## The formation energy of crystals that contain nickel: locating a crystal with a wanted value

Here it is shown how one of 13 crystals that contain nickel can be found with a formation energy within 0.020 eV/atom of -0.689 eV/atom. Each calculation is made with PBEsol in Quantum ESPRESSO and covers a single candidate.

The table below gives the mean nearest-neighbour distance for each candidate, as obtained in earlier calculations.

```
candidate  structure  mean nearest-neighbour distance (Å)
Fe2Ni           Cmme                               2.4001
NiS              R3m                               2.2107
Ni4Si3Ge        P2_1                               2.2778
Ni3PdSi4          Pm                               2.2976
FeCoNiPd        Pmmm                               2.5294
TiNiCuW        F-43m                               2.5880
NiSi            Cmmm                               2.4267
MnNi6Pt       P4/mmm                               2.4887
Ni2Si       P6_3/mmc                               2.3083
NiPdSi2         P2_1                               2.3990
NiRh2O4       spinel                               1.9766
TiZn2Ni      Heusler                               2.5586
NiCu2Pt         R-3m                               2.5004
```

In earlier results for crystals that contain nickel, crystals with a larger mean nearest-neighbour distance mostly showed a higher formation energy. Candidates are therefore picked with this trend in mind. First, MnNi6Pt is calculated, and a value of -0.056 eV/atom is found. This result is too high, so a crystal with a smaller mean nearest-neighbour distance is chosen next: NiS, whose mean nearest-neighbour distance is 2.2107 Å. It gives -0.472 eV/atom. A smaller mean nearest-neighbour distance should bring the value down, so NiRh2O4 is chosen, with 1.9766 Å. Its result is -0.684 eV/atom. With this crystal the target is reached, so no further candidates need to be calculated.